The task is to find the strain along [110] under uniaxial stress at which the volume per atom of FeCoNi5Pt (P4/mmm) reaches 11.57 Å³, within 0.01 Å³, using PBE calculations in VASP. Only the settings -2.4, -1.2, 0, +1.2 and +2.4 % were available for the runs.

Starting at 0 %, the calculation gives 11.67 Å³. With the value too high, the choice of the next setting follows from the fact that stretching a crystal usually gives it more volume. It is -2.4 %, with a result of 11.55 Å³. Between -2.4 % and 0 % the value crosses the target. The next run, at -1.2 %, gives 11.61 Å³. Between -2.4 % and -1.2 %, two neighbouring settings, the result passes through 11.57 Å³, but neither one lies within the tolerance. The nearest result is 11.55 Å³ for -2.4 %. A straight line between them would reach the target at roughly -2.0 %.